# Search over pressure for the lattice parameter c of Al3Pt2 (P-3m1)

Calculations with r2SCAN in the unnamed plane-wave code were used to find the pressure at which the lattice parameter c of Al3Pt2 (P-3m1) came to 5.20 Å, to within 0.01 Å. Runs were available for 0, 5, 10 and 20 GPa, and only for these.

The first run, at 20 GPa, gave 5.05 Å. The value so far was too low. Because pressure usually shortens the lattice parameters, the next run used 10 GPa, which gave 5.11 Å. A straight line through the last two runs reached the target at about -5.0 GPa. The nearest available setting was 0 GPa, which gave 5.19 Å. With this the target of 5.20 Å was met within the tolerance, and the search stopped.

The runs described above are listed below in the order in which they were carried out.

<table>
<tr><th>pressure (GPa)</th><th>c (Å)</th></tr>
<tr><td>20</td><td>5.05</td></tr>
<tr><td>10</td><td>5.11</td></tr>
<tr><td>0</td><td>5.19</td></tr>
</table>